One candidate at a time, MACE-MPA-0 calculations in MACE give the maximum zone-centre phonon frequency without LO shift of 12 crystals of space group Fmm2, until one reaches 264 cm⁻¹ within 10 cm⁻¹. Values of the volume per atom, known from earlier calculations, are available for every candidate:

| candidate | volume per atom (Å³) |
|---|---|
| Mo3Si4Ge2 | 14.13 |
| Cs2Sr8Si3S5 | 32.40 |
| TaNb7P8 | 15.50 |
| MnFe2CoB2 | 8.79 |
| Al3InPd2 | 17.22 |
| Si3CO8 | 15.70 |
| Fe2CoNiB2 | 8.91 |
| Ta3MoSi2 | 15.51 |
| Fe2CoPtB2 | 9.80 |
| Al3Cu2Ir | 14.01 |
| W3Si5Ge | 13.77 |
| Ti3MoSi2 | 15.02 |

Earlier results for crystals of space group Fmm2 show that those with a larger volume per atom mostly have a lower maximum zone-centre phonon frequency without LO shift. The search uses this to choose the next candidate.

First calculated is Al3Cu2Ir. Its maximum zone-centre phonon frequency without LO shift comes out as 379 cm⁻¹. With the value too high, Al3InPd2 follows, with a larger volume per atom of 17.22 Å³. It yields 265 cm⁻¹. With this value inside the tolerance, the crystal is the one sought, and the workflow finishes after two runs.